# MnCrSe2 (P-3m1): Fermi velocity against pressure

The goal is a Fermi velocity of 2.912 ×10⁵ m/s for MnCrSe2 (P-3m1), within 0.030 ×10⁵ m/s. The setting varied is the pressure. Calculations use PBE in GPAW 26.7.0. Runs are possible only at the following settings: 0, 2.5, 5 and 10 GPa.

The search starts at 2.5 GPa. The result is 3.162 ×10⁵ m/s. Since the value is too high, the setting has to change. Which way to change it is unknown after one run. The run at 10 GPa gives 2.866 ×10⁵ m/s.

One result at 2.5 GPa and one at 10 GPa lie on either side of the target. A run at 5 GPa falls between these settings. Its result is 2.929 ×10⁵ m/s. This meets the tolerance. The workflow ends the search. An interpolation between the runs puts the exact value of 2.912 ×10⁵ m/s at about 6.35 GPa.